We used MACE 0.3.16 with MACE-MPA-0 to work out which biaxial strain in the (001) plane gave YSc3Al2N6 (C2) a mean nearest-neighbour distance of 2.117 Å, allowing 0.001 Å either way. Only the settings -2, -1, 0, +1 and +2 % are admissible for the calculations.

The first run, at +2 %, gave 2.146 Å.

Since stretching a crystal usually moves its atoms apart, and our value was too high, we went to +1 % next. It came out at 2.139 Å.

We drew a straight line through the last two points, which hit the target near -2.1 %. We ran at -2 %, the closest setting we had, and got 2.117 Å.

This result was close enough to the target of 2.117 Å, and the search ended after three runs.

The runs we described are gathered here in the order in which we carried them out.

```
strain (%)  mean nearest-neighbour distance (Å)
2                                         2.146
1                                         2.139
-2                                        2.117
```